In this example we search among 11 crystals of space group P2/m that contain cobalt. The goal is a Debye temperature of 421.32 K, within 9.00 K. We run MACE-MPA-0 calculations in MACE, one candidate after another. For each candidate, the mean nearest-neighbour distance has been calculated before. These values are collected below.

```
candidate    mean nearest-neighbour distance (Å)
CoAgAu2Sn4                                 2.678
Al5Co                                      2.611
Co2PtRuSi8                                 2.335
Al6Co2RhRu3                                2.535
Li4CoCuO4                                  2.001
Al8CoNi4Cu                                 2.437
Co2PdRuSi8                                 2.331
MnCoSn2                                    2.634
CoNi2Pt                                    2.582
CoCu2Pt                                    2.608
Fe2CoPt                                    2.609
```

We can use earlier results for crystals of space group P2/m that contain cobalt. In these, a larger mean nearest-neighbour distance usually comes with a lower Debye temperature. So the mean nearest-neighbour distance helps us choose.

1. The first candidate is Al8CoNi4Cu. Its Debye temperature comes out as 548.41 K.
2. The result is above what we want. We turn to MnCoSn2, which has a larger mean nearest-neighbour distance of 2.634 Å. Its calculation gives 338.26 K.
3. A straight line through the last two results puts the target at a mean nearest-neighbour distance of about 2.556 Å. Of the remaining candidates, Al6Co2RhRu3 comes nearest (2.535 Å), and it gives 566.92 K.
4. A linear estimate from the last two results places the target near a mean nearest-neighbour distance of 2.598 Å. The closest remaining candidate is CoCu2Pt, at 2.608 Å, giving 340.05 K.
5. By a straight line through the last two points, the target lies near 2.582 Å in mean nearest-neighbour distance. CoNi2Pt (2.582 Å) is nearest and gives 416.39 K.

Here we have found the crystal we were looking for. No more candidates need checking.